Searching crystals of three elements for a target elastic constant C11

Which of 11 crystals of three elements has an elastic constant C11 of 174.54 GPa, within 10.00 GPa? Candidates are calculated one at a time with PET-OMAD-S using UPET 0.3.1. Previously calculated values of the mean nearest-neighbour distance are shown below. Each row is one candidate.

| candidate | structure | mean nearest-neighbour distance (Å) |
|---|---|---|
| AlIn3N4 | Pm-3m | 2.27 |
| V2SiC | P4/mmm | 2.25 |
| HgAs2O6 | P-31m | 1.92 |
| ZrNbB4 | P6/mmm | 2.03 |
| Al2SbP | P3m1 | 2.45 |
| ScBO3 | R-3c | 1.53 |
| LuPd2Si2 | I4/mmm | 2.50 |
| Sc3AlO | Pm-3m | 2.35 |
| Na4MgAg | I422 | 3.11 |
| Na2HgO2 | I4/mmm | 2.12 |
| TlSbTe2 | R-3m | 3.13 |

Among crystals of three elements, a larger mean nearest-neighbour distance usually goes with a lower elastic constant C11. The search uses this to pick the next candidate. For Al2SbP, the first candidate, the elastic constant C11 is 102.52 GPa. This is too low. So a crystal with a smaller mean nearest-neighbour distance is next: V2SiC, with 2.25 Å. It gives 334.28 GPa. By a straight line through the last two results, the target lies near a mean nearest-neighbour distance of 2.39 Å. The next candidate is Sc3AlO, with 2.35 Å. It gives 183.37 GPa. The search is complete after three runs. This crystal meets the target.